This study identifies, by calculation, the biaxial strain in the (0001) plane required for the density of NaScO2 (R-3m) to equal 3.350 g/cm³ within 0.010 g/cm³. All runs use rev-vdW-DF2 as implemented in CP2K 2026.2. The search is restricted to the discrete settings 0, +1.5, +3 and +4.5 %.

A first run is performed at 0 % and gives 3.544 g/cm³. The present value is too high. Because stretching a crystal usually lowers its density, the appropriate next setting is +1.5 %, and this yields 3.462 g/cm³. A linear estimate from the two latest runs gives approximately +3.5 %. Running at the nearest available setting, +3 %, yields 3.384 g/cm³. The last step moved in the right direction but not far enough, so the next run is at +4.5 %, further along. It gives 3.310 g/cm³. Neither of the neighbouring settings +3 % and +4.5 % reproduces 3.350 g/cm³ within the tolerance, although their results lie on either side of it. The closest value, 3.384 g/cm³, is that of +3 %. A linear estimate between the two places the target at about +3.7 %.